Can one of 12 crystals of space group C2/m reach a formation energy of -1.023 eV/atom? A match within 0.040 eV/atom counts. We test candidates one after another with PBE+D3(BJ), run in VASP. We already know the mean atomic mass of all candidates. Here it is.

```json
[
  {"candidate": "HfPt3Te8", "mean atomic mass (u)": 148.71},
  {"candidate": "InSbSe3", "mean atomic mass (u)": 94.70},
  {"candidate": "MoTeSe", "mean atomic mass (u)": 100.84},
  {"candidate": "Bi4Te3Se3", "mean atomic mass (u)": 145.56},
  {"candidate": "HfVSe4", "mean atomic mass (u)": 90.89},
  {"candidate": "Ta2SnSe6", "mean atomic mass (u)": 106.05},
  {"candidate": "GePbF8", "mean atomic mass (u)": 43.18},
  {"candidate": "Zr2HfTaSe8", "mean atomic mass (u)": 97.80},
  {"candidate": "TaWS4", "mean atomic mass (u)": 82.17},
  {"candidate": "Hf2VSe6", "mean atomic mass (u)": 97.97},
  {"candidate": "Pt3SnSe8", "mean atomic mass (u)": 111.31},
  {"candidate": "Hf3TeSe2S3", "mean atomic mass (u)": 101.91}
]
```

Earlier results for crystals of space group C2/m show a pattern. Those with a higher mean atomic mass mostly have a higher formation energy. This guides the choice of the next candidate. The search begins with HfPt3Te8. The calculation gives -0.390 eV/atom. To bring the value down, we need a lower mean atomic mass. Pt3SnSe8 has 111.31 u and gives -0.378 eV/atom. The result for Pt3SnSe8 moved away from the target, against the rule of thumb. So the mean atomic mass is not all that counts. The search goes on. To bring the value down, we need a lower mean atomic mass. TaWS4 has 82.17 u and gives -1.047 eV/atom. The result is within the tolerance of the target value. This crystal is the answer.